Using PBE in CP2K, we calculate the effective electron mass of 13 crystals that contain indium one at a time until one comes to 0.279 mₑ, within 0.010 mₑ. The band gap of each candidate is known from earlier calculations and is listed below.

```
candidate       structure  band gap (eV)
Y3ScGaInN6             Cm           0.96
Ga2InN3            P6_3mc           0.47
Ca2YInTe5            P2_1           0.78
InBN2                P3m1           0.77
YSc2InN4             P2/m           0.80
ScInO3                 Cm           2.39
Al3InSb2As2          Fmm2           0.42
Li2In2SiGe3O12         P1           2.62
ScGa6InN8            R-3m           0.53
Al3In2Sb2P3            Cm           0.78
Na6InAuS4             R-3           1.04
LaScIn2O6           P-6m2           1.19
Al4InSb5              R3m           0.64
```

Earlier results for crystals that contain indium show that those with a larger band gap mostly have a larger effective electron mass. This guides the choice of the next candidate.

The search begins with Na6InAuS4, which gives 0.911 mₑ. To bring the value down, we pick Al3InSb2As2, whose band gap of 0.42 eV is smaller. This yields 0.061 mₑ. A straight line through the last two results puts the target at a band gap of about 0.58 eV. Of the candidates left, ScGa6InN8 comes nearest (0.53 eV), and it gives 0.245 mₑ. Too low. The next candidate, InBN2, has a larger band gap (0.77 eV) and gives 0.156 mₑ. The result for InBN2 moved away from the target, against the rule of thumb, so the band gap is evidently not all that counts. We continue the search. To bring the value up, we pick Y3ScGaInN6, whose band gap of 0.96 eV is larger. This yields 0.318 mₑ. Fitting a straight line to the last two results gives a band gap of about 0.91 eV for the target. The best match left is YSc2InN4, with 0.80 eV, and it gives 0.288 mₑ. Since the result lies within the tolerance, this is the crystal sought and no further candidates need checking.